Using PET-OMat-S in UPET, I search for the share of As replaced by P at which the volume per atom of Al3AgAs2Te2 (P-4m2) equals 25.661 Å³, within 0.080 Å³. For this question, I am limited to 0, 25, 50, 75 and 100 %.

I begin at 50 %, which gives 26.445 Å³. That is too high, and a single run does not tell me which way to go, so I make a second run at 100 %. It gives 25.666 Å³. The result is close enough to the target, so I end the search after two runs.